## Finding the share of Zr replaced by Ti that gives ZrC (rock salt) a set longitudinal speed of sound

The task was to find the share of Zr replaced by Ti that brought the longitudinal speed of sound of ZrC (rock salt) to 8.06 km/s, within 0.07 km/s. Calculations were done with PET-OMAD-S in UPET. Runs were possible only at 0, 25, 50, 75 and 100 %.

At 75 %, the first result was 8.75 km/s.

Too high, with no direction known from one run: the next run was at 100 % and gave 9.84 km/s.

A linear estimate from the last two runs put the target near 59 %, so we ran at 50 %, the closest setting available. It gave 8.38 km/s.

The direction was right but the step too small, so we tried 25 %. This gave 8.04 km/s.

The value was within the tolerance, which ended the search.

Between the runs, interpolation gave about 26.5 % for exactly 8.06 km/s.